This entry follows a search among 11 crystals that contain oxygen for a volume per atom of 14.240 Å³, to within 0.200 Å³. Each candidate was calculated in turn with MACE-MPA-0 in MACE. Below are the candidates with their mean atomic mass, a property known in advance.

\begin{tabular}{lrr}
\hline
candidate & structure & mean atomic mass (u) \\
\hline
TiO & P-62m & 31.93 \\
ZnO & zinc blende & 40.69 \\
Mn2CdSnO6 & R3 & 43.70 \\
MgSc2Si2O8 & P-3c1 & 22.95 \\
Sr2TiSnO6 & Fm-3m & 43.78 \\
BiFeO3 & P4mm & 62.56 \\
Pt3PO4F3 & R3 & 67.02 \\
Ba4ZrHf2TiO12 & P4/mmm & 61.87 \\
Sr4ZrHfTi2O12 & Pmm2 & 45.40 \\
SiGeSn2O8 & Pmmn & 38.84 \\
ZnAg2SnO4 & C2/m & 57.98 \\
\hline
\end{tabular}

The choice is guided by earlier results for crystals that contain oxygen. In these, crystals with a higher mean atomic mass mostly also have a larger volume per atom. Starting with Mn2CdSnO6, the calculated volume per atom is 12.025 Å³. The value falls short, which points to a crystal with a higher mean atomic mass. Next is ZnAg2SnO4 (57.98 u), giving 14.209 Å³. That matches the target of 14.240 Å³, and the search ends with this crystal.